Our question is this: which biaxial strain in the (001) plane brings the volume per atom of Ag2Se (antifluorite) to 21.196 Å³, to within 0.007 Å³? To find out, we run calculations with PBE+D3(BJ) in the unnamed code. One practical point before we go on: calculations can be done only at -2.4, -1.2, 0, +1.2 and +2.4 %.

For a start, we try 0 %, which gives 21.101 Å³. The value so far is too low. Since stretching a crystal usually gives it more volume, the next run uses +1.2 %, and it gives 21.125 Å³. Good direction, but not enough. We try +2.4 %, further on, which gives 21.195 Å³. That is close enough to the target of 21.196 Å³, so the search stops here after three runs.